# Screening crystals of space group P2/m by lattice parameter b

We search 15 crystals of space group P2/m for one with a lattice parameter b of 3.5566 Å within 0.0200 Å, calculating the lattice parameter b with PBE+D3(BJ) in GPAW 26.7.0 for one candidate at a time. The following table gives the mean atomic mass of each candidate, available before the search.

```
candidate   mean atomic mass (u)
ScNbSe4                       76
Ga4TeSe3                      80
YNbSe4                        83
Ga2Te2ICl                     93
ZrWTe2Se2                    115
YScCl2                        51
ZrHf2TiTe8                   126
ZrSnAs2I2                    102
GeSn3Se8                      88
Hf3TiS8                       70
PtWS4                         85
PdPtS4                        72
GeSeS                         61
NbPtS4                        69
Bi4Te5Se                     155
```

Earlier results for crystals of space group P2/m show that those with a higher mean atomic mass mostly have a larger lattice parameter b, and this trend guides the choice among the candidates.

1. The search begins with YNbSe4, which yields 3.6938 Å.
2. Being above the target, this points to a crystal with a lower mean atomic mass, and Hf3TiS8, at 70 u, yields 3.5558 Å.

The result identifies this crystal as the one sought.